The target is a surface energy of 2.39 J/m², with a tolerance of 0.07 J/m². There are 12 films with (10-11) faces to choose from. We calculate them one at a time, with EAM in LAMMPS 22 Jul 2025. For each candidate, the mean nearest-neighbour distance has been calculated before. These values are collected below.

| candidate | crystal structure | film | mean nearest-neighbour distance (Å) |
|---|---|---|---|
| Al4Ag(10-11) | R-3m | 7.5 Å | 2.7572 |
| Mg(10-11) | R-3m | 11.0 Å | 3.1382 |
| Fe2Ni3(10-11) | R-3m | 8.5 Å | 2.4254 |
| Pd4Mo(10-11) | R-3m | 7.1 Å | 2.6554 |
| Cu3Pd2(10-11) | R-3m | 4.7 Å | 2.4729 |
| MgAl2(10-11) | P-3m1 | 7.6 Å | 2.8761 |
| AlAg4(10-11) | R-3m | 10.0 Å | 2.8025 |
| Re(10-11) | P6_3/mmc | 8.7 Å | 2.7061 |
| Ni2Pt(10-11) | P-3m1 | 8.5 Å | 2.4699 |
| AlAu4(10-11) | R-3m | 7.7 Å | 2.7498 |
| AgAu(10-11) | R-3m | 7.5 Å | 2.7711 |
| AgAu4(10-11) | R-3m | 7.4 Å | 2.7456 |

Here is a useful pattern from earlier results. Among films with (10-11) faces, the surface energy is mostly lower when the mean nearest-neighbour distance is larger. This guides the search. Our first choice is MgAl2(10-11). For it we obtain 0.70 J/m². The result is below what we want. We turn to Ni2Pt(10-11), which has a smaller mean nearest-neighbour distance of 2.4699 Å. Its calculation gives 2.36 J/m². That is a match. The crystal meets the target of 2.39 J/m², and the search ends after two runs.